Looking through crystals of space group R-3m that contain molybdenum for the required elastic constant C44

Among 9 crystals of space group R-3m that contain molybdenum, I am looking for one with an elastic constant C44 of 45 GPa, within 5 GPa. I calculate the elastic constant C44 one candidate at a time with PBEsol in the unnamed plane-wave code. Earlier calculations already provide the formation energy of each candidate. I list these values here.

<table>
<tr><th>candidate</th><th>formation energy (eV/atom)</th></tr>
<tr><td>ZrMoSi2</td><td>-0.2973</td></tr>
<tr><td>Ti3Mo2</td><td>-0.1180</td></tr>
<tr><td>Nb2Co3Mo</td><td>-0.1297</td></tr>
<tr><td>TiMo2B6</td><td>-0.6340</td></tr>
<tr><td>Nb2Mo3</td><td>-0.1130</td></tr>
<tr><td>V3Mo2</td><td>-0.1183</td></tr>
<tr><td>Ta2Mo3</td><td>-0.1721</td></tr>
<tr><td>VMoC2</td><td>-0.2437</td></tr>
<tr><td>AlMo</td><td>0.0016</td></tr>
</table>

Earlier results for crystals of space group R-3m that contain molybdenum indicate that the elastic constant C44 tends to be lower when the formation energy is higher, so I chose candidates with this in mind.

I started with VMoC2. Its elastic constant C44 comes out as 240 GPa. Above target, so the next candidate is AlMo, with a higher formation energy of 0.0016 eV/atom. It gives 46 GPa. I therefore ended the search here, since this is the crystal I set out to find.